Screening crystals of three elements for a target density

Task: find which of 13 crystals of three elements has a density of 4.96 g/cm³, within 0.20 g/cm³. Density calculated one candidate at a time with CHGNet 0.3.0 in the chgnet package. Candidates with their known mean atomic mass:

| candidate | structure | mean atomic mass (u) |
|---|---|---|
| TiFeH2 | Cmmm | 26.43 |
| MgBe2As2 | P-3m1 | 38.43 |
| MgZn3O4 | Cm | 35.56 |
| Nd2FeO4 | I4/mmm | 58.33 |
| YAgO2 | P6_3/mmc | 57.19 |
| Zn2TeSe | R3m | 84.33 |
| GaAl3N4 | Pmn2_1 | 25.84 |
| Cd2TeSe | P4/mmm | 107.85 |
| Pt2SiGe | Pmn2_1 | 122.72 |
| AlGa3P4 | Pmm2 | 45.01 |
| In7Ni4Sb | R3m | 96.69 |
| SrCaO4 | I422 | 31.95 |
| In2AsP | Cm | 83.88 |

Guide for the search: in earlier results for crystals of three elements, density mostly rises with mean atomic mass, a higher mean atomic mass going with a higher density. Began with Cd2TeSe, which gives 6.73 g/cm³. Above target. The next candidate, In2AsP, has a lower mean atomic mass of 83.88 u and returns 4.97 g/cm³. This crystal fits. No further candidates checked.